## The maximum zone-centre phonon frequency without LO shift across crystals of space group P4/mmm and a match to the target

Here is how I searched 13 crystals of space group P4/mmm for a maximum zone-centre phonon frequency without LO shift of 349.25 cm⁻¹, to within 20.00 cm⁻¹. Each candidate was calculated separately with SevenNet-l3i5 in SevenNet. For each candidate, the volume per atom is known from calculations done before:

```
candidate   volume per atom (Å³)
AlNi2Cu                    11.48
CaZr2SnSe6                 28.96
HfVN2                      10.54
La6ZnPbC2                  28.70
AlTlH4                     12.73
TiVCN                       9.36
Ca2Ti2O5                   12.33
Nb2CuPt                    16.22
Fe3Pd2                     13.49
TiGe3O6                    11.31
Sr3HfTi2O9                 12.97
LiCuCl2                    16.78
BaTaPO2                    17.17
```

Among crystals of space group P4/mmm, a larger volume per atom has mostly gone with a lower maximum zone-centre phonon frequency without LO shift in earlier results. I let that steer which candidate to try.

First up was Ca2Ti2O5, at 558.70 cm⁻¹. Too high. Next I took LiCuCl2, whose volume per atom is larger (16.78 Å³), and got 236.07 cm⁻¹. Following a straight line through the last two results, the target lies at a volume per atom of about 15.22 Å³. The nearest crystal left is Nb2CuPt (16.22 Å³), and its result was 238.23 cm⁻¹. That was too low. I tried Fe3Pd2 next, with a volume per atom of 13.49 Å³, which is smaller, and found 352.67 cm⁻¹. So this is the crystal I was looking for, and I stopped after four runs.